### Transverse strain of YSc4N5 (R-3m) as a function of strain along [1-100] under uniaxial stress

For YSc4N5 (R-3m), the transverse strain depends on strain along [1-100] under uniaxial stress. Which value gives −0.17 %, within 0.03 %? MACE-MPA-0 calculations in MACE decide. The choice of settings is fixed. Calculations can be done at -2, -1, +1 and +2 %, and at no other values.

We start at −2 %. The result is 0.36 %.

We know that a crystal that is stretched in one direction usually shrinks across it. The current value is too high. This points to +1 % as the next setting. The result is −0.17 %. That is close enough to −0.17 %. The search stops after two runs.